The task is to find, among 12 crystals of space group C2/m, a crystal whose effective hole mass is 1.66 mₑ to within 0.05 mₑ. Each candidate is calculated in turn with r2SCAN, using VASP 6.6.1.

From earlier calculations we know the minimum direct gap of each candidate, and these values are collected in the table that follows.

```
candidate    minimum direct gap (eV)
YScAlN3                         1.55
LiAsSe2                         0.49
HfTiGe2O8                       1.97
HgN2                            1.19
LaSc4InN6                       1.79
MgSn2Pb3Te6                     0.82
YSc4N5                          1.19
Hf2Al2O7                        4.23
KTlO                            2.07
YScGaN3                         1.50
HfSn3O8                         2.70
YScBN3                          1.06
```

Among crystals of space group C2/m, earlier results show that the effective hole mass is mostly larger when the minimum direct gap is larger, which gives us a sensible order in which to test the candidates.

Our first choice is LiAsSe2. Its effective hole mass is 0.35 mₑ.

Too low. A crystal with a larger minimum direct gap should bring us closer, so we try HfSn3O8 with 2.70 eV, which gives 1.56 mₑ.

Since we are below the target, the next candidate should have a larger minimum direct gap. We choose Hf2Al2O7, whose minimum direct gap is 4.23 eV, and get 1.64 mₑ.

This matches the target of 1.66 mₑ, so the search stops after three runs.